### Finding the strain along [100] under uniaxial stress that gives BaPO3 (P2_1/c) a chosen band gap

At which strain along [100] under uniaxial stress does the band gap of BaPO3 (P2_1/c) come to 5.16 eV? The tolerance is 0.01 eV. To answer this, I ran PBEsol calculations in VASP 6.6.1. Runs are possible only at the following settings: -1.5, 0, +1.5 and +3 %.

At 0 %, the first run gives 5.19 eV. So far the value is too high. A single run cannot show the direction. The next run is at +3 %. It gives 5.12 eV.

A straight line through the last two runs reaches the target at about +1.3 %. The nearest available setting is +1.5 %. It gives 5.16 eV. The result matches 5.16 eV within the tolerance. So the search stops after three runs.